The biaxial strain in the (010) plane at which KScSn2O6 (Pmm2) reaches a set strain normal to the plane

The task is to find the biaxial strain in the (010) plane at which the strain normal to the plane of KScSn2O6 (Pmm2) reaches -0.46 %, within 0.09 %. Calculations with PET-OMat-S in UPET 0.3.1 answer this. Calculations are available only at -1.5, -0.75, +0.75 and +1.5 %.

At -1.5 %, the first run gives 0.89 %. A result that is too high calls for a change of setting. The change is chosen because a crystal that is stretched in a plane usually gets thinner across it. +0.75 % is taken next. It yields -0.42 %. The tolerance is met. The search took two runs in total.